# In search of the right biaxial strain in the (001) plane: the in-plane stress of TiSi2C3 (I-4m2)

My question here is simple: what biaxial strain in the (001) plane brings the in-plane stress of TiSi2C3 (I-4m2) to 6.500 GPa, give or take 0.700 GPa? To find out, I ran PBE calculations in VASP. Only the following settings could be computed: -2, -1, +1 and +2 %.

My first run, at −1 %, gives −3.466 GPa. So far the value was too low. It is well established that more stretching needs more tensile stress, so the next setting to try was +1 %, and it gave 3.223 GPa.

Drawing a straight line through the last two results, I expect the target near +2.0 %. I ran the closest available setting, +2 %, and got 6.220 GPa. Since this is within the tolerance, there was no need for another run.